The question was which of 12 calcium-doped crystals that contain oxygen reaches a change in volume per atom of -1.177 % within 0.100 %, and we answered it by calculating one candidate at a time with PBEsol in Quantum ESPRESSO. Earlier calculations give the distance to the site's neighbours of each candidate, listed below.

| candidate | crystal structure | defect | mean distance to neighbours (Å) |
|---|---|---|---|
| Sr2ZrHfO6 | I4/m | Ca-doped, cell of 30 atoms | 2.6669 |
| Na6S2ClO8F | Fm-3m | Ca-doped, cell of 36 atoms | 2.3674 |
| Sr4As2O | I4/mmm | Ca-doped, cell of 35 atoms | 2.6982 |
| Sr3Ti2O7 | I4/mmm | Ca-doped, cell of 48 atoms | 2.7261 |
| BaNaSrClO6 | F-43m | Ca-doped, cell of 40 atoms | 2.2380 |
| Ba3SrNb2O9 | P-3m1 | Ca-doped, cell of 30 atoms | 2.8759 |
| Na2TaO3 | C2/m | Ca-doped, cell of 36 atoms | 2.3643 |
| BaTiO3 | R3m | Ca-doped, cell of 45 atoms | 2.7852 |
| SnO2 | P4_2/mnm | Ca-doped, cell of 24 atoms | 2.2354 |
| Sc2ZnO4 | R3m | Ca-doped, cell of 28 atoms | 2.3347 |
| KCoO2 | P4/nmm | Ca-doped, cell of 32 atoms | 2.3740 |
| Sr2ZrTiO6 | I4/m | Ca-doped, cell of 30 atoms | 2.8007 |

Earlier results for calcium-doped crystals that contain oxygen show that those with a larger distance to the site's neighbours mostly have a smaller change in volume per atom, which guides the choice among these candidates.

We started with Ca-doped Sr2ZrHfO6, which gives -0.898 %. The result exceeds the target, so the next choice was Ca-doped Sr4As2O, with its larger distance to the site's neighbours of 2.6982 Å. It gives -0.502 %. The outcome for Ca-doped Sr4As2O runs against the rule of thumb, showing that the distance to the site's neighbours does not account for everything. The search continued. Since the result is too high, we chose Ca-doped BaTiO3, whose distance to the site's neighbours is larger at 2.7852 Å, and obtained -1.180 %. That is close enough to the target, -1.177 %, and the search ends with this crystal after three runs.